Target: a maximum zone-centre phonon frequency without LO shift of 336 cm⁻¹ for AlRu (CsCl type), to within 1 cm⁻¹. Variable: pressure. Calculations: r2SCAN, GPAW 26.7.0. Calculations are available only at 0, 2, 4 and 6 GPa.

An initial calculation at 2 GPa gives 329 cm⁻¹. Below target, direction unknown. A second run at 4 GPa gives 334 cm⁻¹. The last step went in the right direction but not far enough. The next run, at 6 GPa, gives 339 cm⁻¹. No available setting reaches 336 cm⁻¹ within the tolerance. The two results that enclose it come from the neighbouring settings 4 GPa and 6 GPa. 4 GPa is the closer one, with 334 cm⁻¹. Linear interpolation places the target at about 4.8 GPa.